At which share of Sb replaced by As does the lattice parameter b of GaAlSb2 (Cm) reach 4.02 Å, give or take 0.02 Å? Calculations with PET-OMAD-S in UPET can answer that. Only 0, 25, 50, 75 and 100 % are available as settings for the runs.

A first calculation at 75 % yields 4.09 Å. That is too high, and a single run does not show which way to go, so the next run is at 25 %. It gives 4.25 Å. The linear estimate from the last two runs is about 97 %. The nearest setting to that is 100 %, and the run there gives 4.01 Å. This is close enough to the target of 4.02 Å, and the search stops.